## A search over pressure for a target heat capacity at 300 K of ZrO2 (P4_2/nmc)

We want to find the pressure at which the heat capacity at 300 K of ZrO2 (P4_2/nmc) reaches 18.25 J/(K·mol of atoms), within 0.06 J/(K·mol of atoms). To answer this, we run calculations with r2SCAN in VASP 6.6.1. For this question, the available settings are 0, 5, 10, 15 and 20 GPa, and we cannot compute any values in between.

At 0 GPa, our first run yields 19.20 J/(K·mol of atoms). I start at one end of the range, and the result is too high. This leaves settings on one side only. With 10 GPa, the value becomes 18.51 J/(K·mol of atoms). Drawing a straight line through the last two results, we place the target at about 13.8 GPa. At 15 GPa, the nearest setting we can use, the result is 18.22 J/(K·mol of atoms). This lies within the tolerance of the target, so the search ends after three runs.